Screening films that contain indium for a chosen electron affinity

We search 15 films that contain indium for one with an electron affinity of 3.70 eV, within 0.04 eV. Each candidate is calculated separately with r2SCAN+D3(BJ) in VASP. All crystal structures had been relaxed with r2SCAN before these calculations. Earlier calculations give the band gap of each candidate. They are listed below.

```
candidate	crystal structure	film	band gap (eV)
InAs(110)	zinc blende	8.6 Å	1.15
GaInSbP(11-20)	P3m1	4.2 Å	1.62
AlIn2P3(010)	Cc	7.0 Å	1.88
In2SbAs(11-20)	R3m	4.5 Å	1.56
GaIn2SbAs2(010)	Imm2	6.4 Å	0.48
InBSb2(11-20)	P3m1	4.0 Å	0.90
AlInP2(100)	P-4m2	18.0 Å	1.38
In2O3(100)	C2/m	17.4 Å	1.28
AlInSbP(11-20)	R3m	8.5 Å	1.39
Al3GaIn2As3P3(010)	Cm	18.2 Å	1.45
Ga2InSbAs2(11-20)	P3m1	6.4 Å	0.55
LuInO3(0001)	R-3	9.8 Å	2.59
Ga3In2As4P(11-20)	R3m	8.2 Å	1.41
Al2InSb3(100)	Imm2	8.9 Å	1.07
AlIn2Sb2As(010)	Imm2	19.8 Å	0.68
```

Earlier results for films that contain indium show that a larger band gap mostly goes with a smaller electron affinity. This guides the choice. For Ga2InSbAs2(11-20), the first candidate, the electron affinity is 4.57 eV. Above target. InAs(110) has a larger band gap, 1.15 eV, and gives 3.99 eV. A straight line through the last two results puts the target at a band gap of about 1.45 eV. Of the remaining crystals, Al3GaIn2As3P3(010) comes nearest (1.45 eV). It gives 4.04 eV. For Al3GaIn2As3P3(010), the value moved away from the target. The band gap does not explain everything, so we keep searching. Since the result is too high, the next candidate has a larger band gap: GaInSbP(11-20), at 1.62 eV, giving 3.82 eV. Since the result is too high, the next candidate has a larger band gap: AlIn2P3(010), at 1.88 eV, giving 3.71 eV. This crystal fits, and the search is done after five runs.